# Finding the biaxial strain in the (0001) plane that gives In3SbP2 (P3m1) a chosen volume per atom

Using PBEsol in VASP, we look for the biaxial strain in the (0001) plane that brings the volume per atom of In3SbP2 (P3m1) to 28.29 Å³, within 0.08 Å³. Keep in mind that the settings are fixed in advance. Only -2, -1, 0, +1 and +2 % can be used.

As a starting point, we take +2 %. The result is 29.11 Å³. At this point the value is too high. It is known that stretching a crystal usually gives it more volume, so the search moves to +1 %. The result there is 28.72 Å³. A straight line through the last two runs reaches the target at about -0.1 %. The nearest available setting is 0 %, which gives 28.32 Å³. This meets the tolerance, and the search finishes.